Matching a wanted effective electron mass within crystals that contain sodium

We look for a crystal with an effective electron mass of 0.596 mₑ, give or take 0.010 mₑ, among 11 crystals that contain sodium. Each candidate is calculated in turn with PBEsol in GPAW.

We start from results that are already available. Earlier calculations give the following values of band gap for the candidates.

```
candidate   structure  band gap (eV)
NaSrSb          P-62m          0.965
NaLiY2Se4          Cm          1.215
NaLi2Sb        P6_3mc          0.797
NaScO2           R-3m          4.032
NaTaO3           Amm2          2.286
NaMgSb         P4/nmm          1.026
NaMgF3           Pnma          6.887
NaLiS2           C2/m          1.335
NaLi7Se4        P-43m          2.920
Na2SiO3        Cmc2_1          3.925
NaLaTiSnO6     P4/mmm          1.945
```

In crystals that contain sodium, as earlier results show, the effective electron mass is mostly larger when the band gap is larger. This served as our guide in the search.

Our first candidate, NaLi2Sb, gives an effective electron mass of 0.342 mₑ. Too low, so we move to a larger band gap. The candidate NaLi7Se4 has 2.920 eV and gives 0.395 mₑ. To bring the value up, we take NaScO2, which has a larger band gap (4.032 eV). This gives 1.114 mₑ. A straight-line estimate through the latest two results gives a band gap of about 3.231 eV. Of the candidates not yet calculated, Na2SiO3 lies nearest, at 3.925 eV, and yields 0.463 mₑ. After four runs, the search ends without a match. The results so far and the rule that guided the search both point to a wanted crystal with a band gap between 3.925 eV and 4.032 eV, but none of the candidates not yet tried falls in that range. The closest result was that of Na2SiO3, at 0.463 mₑ.